For MgGeO3 (C2/m), the question is which biaxial strain in the (001) plane gives a minimum direct gap of 2.52 eV, with a tolerance of 0.03 eV. The runs use PBEsol in VASP. Calculations are available only at -3, -1.5, 0, +1.5 and +3 %.

The search begins at 0 %, which gives 2.65 eV.

The value is too high, and a single run does not tell which direction to take, so a second run follows at +1.5 %, giving 2.54 eV.

This meets the target of 2.52 eV within the tolerance, which ends the search.